Our goal is a crystal with a band gap of 0.982 eV, within 0.070 eV, among 9 crystals that contain rubidium. With rSCAN in GPAW, we calculate one candidate at a time until we find one. Before these calculations, all structures were relaxed with a different method, r2SCAN. To guide the choice, the table below lists the mean atomic mass of each candidate, which is already known.

```
candidate    structure  mean atomic mass (u)
RbK3Sn2I12          P1                   109
RbSrCO3F         P-6m2                    36
Rb2Cu3S4          Fmmm                    54
CsRbPdBr5Cl       Imm2                    84
Rb2PtCl6         Fm-3m                    64
RbKS3           Cmc2_1                    44
Rb2PbCl6         Fm-3m                    66
Rb6SbPTe8         Amm2                   105
Rb2TiCl6         Fm-3m                    48
```

We can guide the search with a trend seen in earlier results for crystals that contain rubidium: where the mean atomic mass is higher, the band gap is mostly smaller.

We start with Rb2PtCl6, whose band gap comes out as 2.102 eV. The result lies above the target. Following the rule of thumb, we pick a crystal whose mean atomic mass is higher, namely CsRbPdBr5Cl (84 u), and obtain 0.741 eV. That falls short of the target, so we move to Rb2PbCl6, which has a lower mean atomic mass of 66 u. The calculation gives 1.578 eV. After three runs, the search ends without a match. Judging by the results so far and the rule that guided the search, the crystal we want should have a mean atomic mass between 66 u and 84 u, yet none of the untried candidates falls in that range. The closest result was that of CsRbPdBr5Cl, at 0.741 eV.